Which of 11 crystals of 5 elements has an effective electron mass of 0.39 mₑ, to within 0.02 mₑ? To answer this, candidates are calculated one after another with PBE, using VASP.

The candidates and their band gaps, as known from earlier calculations, are summarised below.

```
candidate	band gap (eV)
Na3Ta2AgSb2O12 (R3)	2.0
Mg2Al2GaInO8 (Pm)	2.6
RbZn2BCl2O3 (R32)	3.7
MgHfZnSiO6 (R3)	3.9
ZnBe2Cd4HgSe8 (Cm)	0.6
BaCSNCl (P2_1/m)	4.1
GaInSiGeO7 (P1)	2.5
ZrSi4Sn3S2O14 (Pm)	1.1
ZrSi2SnSO7 (Cm)	1.7
ScAlGa6In4N12 (Cm)	0.6
BaLiLuTeO6 (F-43m)	2.8
```

Within crystals of 5 elements, earlier results suggest that the effective electron mass is mostly larger where the band gap is larger. The candidates are chosen with this in mind.

The search started from ZnBe2Cd4HgSe8, for which the calculated effective electron mass is 0.09 mₑ. Because the result is too low, a candidate with a larger band gap followed, namely ZrSi2SnSO7 with 1.7 eV. The calculated value is 0.54 mₑ. A straight line through the last two results places the target at a band gap of about 1.3 eV. Of the remaining candidates, ZrSi4Sn3S2O14 comes nearest, at 1.1 eV, and it gave 0.39 mₑ. This crystal is therefore the one sought, and the search is concluded after three runs.